**Crystals of space group Cmc2_1 that contain nitrogen with a chosen refractive index**

Question: which of 11 crystals of space group Cmc2_1 that contain nitrogen has a refractive index of 2.615, within 0.040? The refractive index is calculated with PBEsol in VASP 6.6.1, one candidate at a time. From earlier calculations, the band gap is known for every candidate. It is listed below.

```
candidate	band gap (eV)
LiGe2N3	2.920
Si2N2O	4.942
Al2BN3	4.544
Al3P2N	1.813
LiSi2N3	4.999
Ti2N2O	2.098
Li2PNO2	5.730
Al3As2N	1.454
AlB2N3	4.761
Al3PN2	2.412
NaSi2N3	4.221
```

Among crystals of space group Cmc2_1 that contain nitrogen, earlier results link the two properties. When the band gap is larger, the refractive index is mostly lower. The choice follows this.

Start with LiGe2N3. Result: 2.279.

The result is below the target. So the next pick is Al3P2N, with a smaller band gap of 1.813 eV. It gives 2.854.

By a linear estimate the target lies at a band gap near 2.273 eV. Among those left, Al3PN2 is closest (2.412 eV). Its result: 2.622.

The tolerance is met, so this is the crystal we wanted.